We looked for the biaxial strain in the (0001) plane that brings the mean nearest-neighbour distance of Zr2AlC (P6_3/mmc) to 2.4637 Å (tolerance 0.0010 Å), calculating with MACE-MPA-0 in MACE. Calculations can only be run at the following settings: -3, -2, -1 and 0 %.

The run at 0 % comes out at 2.4806 Å.

The current value is too high. As stretching a crystal usually moves its atoms apart, -2 % is the sensible next step, and it gives 2.4636 Å. This is close enough to 2.4637 Å, and the search ends after two runs.